This report tracks a search among 8 crystals that contain lead for a formation energy of -2.32 eV/atom within 0.10 eV/atom, using PBEsol in Quantum ESPRESSO, one candidate per run.

Each candidate's mean atomic mass is known beforehand:

| candidate | structure | mean atomic mass (u) |
|---|---|---|
| Nb2PbO6 | R3 | 54 |
| TiMnPb2O6 | P4/mmm | 61 |
| Ba3PbTe4 | Pm-3m | 141 |
| Sr2NbPbO6 | P4/mmm | 57 |
| CuPbTe2 | P4/mmm | 131 |
| RuPbO4 | P-42_1m | 62 |
| Au2SnPbTe4 | I-4 | 154 |
| PbTiO3 | P4mm | 61 |

Earlier results for crystals that contain lead show that those with a higher mean atomic mass mostly have a higher formation energy. This guides the choice.

The first calculation, for Ba3PbTe4, gives -1.38 eV/atom.

Above target. The next candidate, CuPbTe2, has a lower mean atomic mass of 131 u and gives 0.10 eV/atom.

The result for CuPbTe2 moved away from the target, against the rule of thumb, so mean atomic mass is not all that counts. The search continues. Since the value is too high, we pick Sr2NbPbO6, whose mean atomic mass is lower at 57 u. The result is -2.35 eV/atom.

The target of -2.32 eV/atom is met, and the search ends with this crystal.